# Search for the pressure at which GeSnSb4Te8 (R-3m) reaches a set mean nearest-neighbour distance

At which pressure does the mean nearest-neighbour distance of GeSnSb4Te8 (R-3m) come to 2.9856 Å, within 0.0030 Å? I settle this with rev-vdW-DF2 calculations in VASP. I can run the calculations only at the following settings: 0, 1.5, 3 and 4.5 GPa.

The first run, at 3 GPa, gives 3.0047 Å.

The last run left the value too high. Given that pressure usually brings the atoms closer together, the next setting should be 4.5 GPa. With it I get 2.9859 Å.

This is close enough to 2.9856 Å, so no further run is needed.